# Finding the strain along [1-100] under uniaxial stress at which MoAsI (R3m) reaches a target volume per atom

Calculations with LDA in SIESTA 5.4.2 are used to find the strain along [1-100] under uniaxial stress at which the volume per atom of MoAsI (R3m) equals 21.350 Å³ within 0.020 Å³. The available settings are -1, 0, +1 and +2 %. No other setting can be run.

The search begins at 0 %, with a result of 21.194 Å³. It is known that stretching a crystal usually gives it more volume. Because the current value is too low, the next run used +1 % and obtained 21.303 Å³.

The result moved the right way, though not far enough. At +2 %, the next run gives 21.417 Å³. No available setting meets the tolerance. The target of 21.350 Å³ falls between the results of the adjacent settings +1 % and +2 %, with +1 % the closer at 21.303 Å³. By linear interpolation the target would be reached at about +1.4 %.